The target is a band gap of 3.74 eV, with a tolerance of 0.20 eV, and the candidates are 11 crystals that contain silicon. Their band gap is calculated one by one with PBEsol in GPAW 26.7.0. The geometries were taken from an earlier relaxation with LDA. The mean atomic mass of every candidate is already known and is listed in the following table.

<table>
<tr><th>candidate</th><th>structure</th><th>mean atomic mass (u)</th></tr>
<tr><td>SiO2</td><td>P4_32_12</td><td>20.0</td></tr>
<tr><td>CaCdSi2O6</td><td>C2/c</td><td>30.5</td></tr>
<tr><td>Si2GeO6</td><td>C222</td><td>25.0</td></tr>
<tr><td>Ta2Si2Ge3C</td><td>Cmm2</td><td>81.0</td></tr>
<tr><td>Si3GeO8</td><td>Immm</td><td>23.7</td></tr>
<tr><td>SnSiO3</td><td>Amm2</td><td>39.0</td></tr>
<tr><td>TaSiC2</td><td>P3m1</td><td>58.3</td></tr>
<tr><td>SiO2</td><td>P3_221</td><td>20.0</td></tr>
<tr><td>SiGeO4</td><td>Cmmm</td><td>27.5</td></tr>
<tr><td>Fe4Si3Pb</td><td>R3</td><td>64.4</td></tr>
<tr><td>ZrTiNi2Si4</td><td>Pm</td><td>46.1</td></tr>
</table>

Earlier results suggest a useful rule for crystals that contain silicon: where the mean atomic mass is higher, the band gap is mostly smaller. The search followed this rule in choosing candidates.

The first calculation is made for Ta2Si2Ge3C and gives 0.00 eV.

Since the result lies below the target, the next candidate should have a lower mean atomic mass. This is ZrTiNi2Si4, with 46.1 u, and its calculation gives 0.00 eV.

With the result too low, SiO2 (P3_221) is chosen next for its lower mean atomic mass of 20.0 u. It gives 5.92 eV.

By a linear estimate from the last two runs, the target lies at a mean atomic mass of about 29.6 u. The calculation for the nearest remaining candidate, CaCdSi2O6 with 30.5 u, gives 3.63 eV.

This crystal therefore meets the target of 3.74 eV, and no further candidates need to be examined.